### Search for the strain along [100] under uniaxial stress that gives Si2GeO6 (C222) the wanted volume per atom

Using LAMMPS with rigid-ion Morse, a series of runs for Si2GeO6 (C222) was made to locate the strain along [100] under uniaxial stress that gives a volume per atom of 14.889 Å³ to within 0.006 Å³. At 0, +0.8, +1.6 and +2.4 %, and at no other setting, runs could be performed.

The search begins at +2.4 %, where the result is 15.003 Å³.
The value obtained so far is too high. Since stretching a crystal usually gives it more volume, the next run uses +0.8 %, which gives 14.928 Å³.
The linear estimate based on the last two runs is about -0.03 %. Running at the nearest available setting, 0 %, yields 14.889 Å³.
With this value inside the tolerance, the search is complete.